## The minimum direct gap of crystals of space group I-4: locating a chosen value

One at a time, 9 crystals of space group I-4 are calculated with PBE in CP2K 2026.2 until one shows a minimum direct gap of 3.4 eV, within 0.1 eV. Structural relaxation preceded these calculations and was done with PBEsol.

Each candidate's mean atomic mass is known beforehand and appears in the table below.

```
candidate,mean atomic mass (u)
AlCuSn2P4,56
BaTiSnPbO6,61
SiC5N8,14
AlGa4Sb5,91
BaSrWMoO8,53
Zr2HfSnO8,51
SiGeSn2O8,39
BaSrZrTiO6,46
LiZnPO4,24
```

Earlier results for crystals of space group I-4 show that those with a higher mean atomic mass mostly have a smaller minimum direct gap, which guides the choice among these candidates. The first candidate is BaSrZrTiO6, and its minimum direct gap comes out as 2.5 eV. With the result below the target, SiGeSn2O8 is chosen for its lower mean atomic mass of 39 u. It gives 1.5 eV. Against expectation, SiGeSn2O8 led away from the target, so factors besides the mean atomic mass matter. The search continues nonetheless. Next, because the value is too low, comes SiC5N8, whose mean atomic mass of 14 u is lower. Its result is 3.3 eV. The crystal thus meets the target within the tolerance, and the search ended.